### Finding a crystal with a chosen elastic constant C33 among crystals of space group P-62m that contain palladium

Which of 10 crystals of space group P-62m that contain palladium had an elastic constant C33 of 141 GPa, within 2 GPa? To find out, we calculated the elastic constant C33 of one candidate at a time, using SevenNet-l3i5 in SevenNet.

We began by looking up the mean nearest-neighbour distance of each candidate, which earlier calculations had already provided. These values are collected here.

```
candidate	mean nearest-neighbour distance (Å)
NiPdGe	2.457
Zr3CuPd3Si2	2.595
Zr3Al3Ag2Pd	2.702
PdPtGe	2.539
PdIrGe	2.531
Zr3Al3PdRh2	2.707
PdPtSi	2.461
Zr3Cu3PdSi2	2.526
Zr3Al3PdIr2	2.697
CoPdGe	2.432
```

Our choice was guided by earlier results for crystals of space group P-62m that contain palladium. In those, a larger mean nearest-neighbour distance had mostly come with a lower elastic constant C33.

Our first calculation was for PdPtGe, which gave 165 GPa.

We were above the target. Following the rule of thumb, we tried Zr3CuPd3Si2, whose mean nearest-neighbour distance of 2.595 Å is larger. The result was 196 GPa.

Against the rule of thumb, Zr3CuPd3Si2 took us further from the target. This showed that the mean nearest-neighbour distance alone did not decide the result, and the search went on. We were above the target. Following the rule of thumb, we tried Zr3Al3PdRh2, whose mean nearest-neighbour distance of 2.707 Å is larger. The result was 129 GPa.

We drew a straight line through the last two results. It reached the target at a mean nearest-neighbour distance of about 2.687 Å, so we took Zr3Al3PdIr2, the closest remaining candidate at 2.697 Å. It gave 144 GPa.

The last value was too high, so we looked for a larger mean nearest-neighbour distance. With 2.702 Å, Zr3Al3Ag2Pd fit, and it gave 141 GPa.

Since this matched the target of 141 GPa closely enough, we had found the crystal we wanted.